The minimum direct gap of crystals that contain gallium and the closest match to a target

Of 10 crystals that contain gallium, one is sought whose minimum direct gap comes to 4.363 eV, within 0.100 eV. Each candidate is calculated in turn with HSE06@PBE in GPAW 26.7.0. Before these calculations, the structures had been relaxed with r2SCAN. The mean atomic mass of the candidates, known in advance, is listed below.

| candidate | mean atomic mass (u) |
|---|---|
| Al3Ga2InN6 (P31m) | 35 |
| AlGaInSb3 (Cm) | 96 |
| GaIn4B3N8 (P3m1) | 42 |
| Al3Ga5N8 (P3m1) | 34 |
| Al2Ga3Sb5 (C2) | 87 |
| AlGa2Sb3 (Cm) | 89 |
| Al5GaN6 (P3m1) | 24 |
| AlGaIn2N4 (Pm) | 48 |
| Al6GaSbAs6 (Cm) | 57 |
| Ga3InAs4 (I-42m) | 78 |

The search is guided by a trend seen in earlier results for crystals that contain gallium: where the mean atomic mass is higher, the minimum direct gap is mostly smaller.

The search starts with Al3Ga2InN6, which gives 3.418 eV.

Too low, so the search moves to a lower mean atomic mass. The choice is Al5GaN6, with 24 u, which gives 4.863 eV.

A straight line through the last two results puts the target at a mean atomic mass of about 28 u. Of the crystals left, Al3Ga5N8 comes nearest (34 u) and gives 3.826 eV.

No untried candidate has a mean atomic mass between 24 u and 34 u, the range in which the results and the search rule place the wanted crystal. The search therefore stops without a find. Of the crystals computed, Al5GaN6 came closest, at 4.863 eV.